The question is which of 12 crystals that contain bismuth reaches a formation energy of −2.0441 eV/atom, with a tolerance of 0.0800 eV/atom. PBE calculations in Quantum ESPRESSO 7.5 test one candidate at a time.

Earlier calculations give the volume per atom of each candidate, as listed below.

```
candidate     structure  volume per atom (Å³)
BiSbTe3            Immm                  33.2
Bi2Sb2Te3Se3         Cm                  33.2
ScBBi2O6             R3                  14.4
GeBi2Te4          I-4m2                  34.1
B3BiSbAs           P3m1                  17.7
LiBiSe3            R-3c                  25.8
PdBi          NiAs type                  23.2
NaBiSe2           Fd-3m                  27.5
RbBiP2Se6          P2_1                  30.5
Ba2PbBiO6          C2/m                  16.7
HgBi2            P6/mmm                  30.7
ScAlBi2O6            R3                  12.8
```

The choice rests on earlier results for crystals that contain bismuth, in which a larger volume per atom mostly comes with a higher formation energy.

The first calculation, for PdBi, gives −0.2998 eV/atom. The result is too high. Next is ScAlBi2O6, whose volume per atom is smaller at 12.8 Å³, and it gives −2.1936 eV/atom. A linear estimate puts the target near a volume per atom of 13.6 Å³, so ScBBi2O6, the nearest remaining at 14.4 Å³, comes next. The result is −2.0175 eV/atom. This crystal meets the target within the tolerance, which ends the search.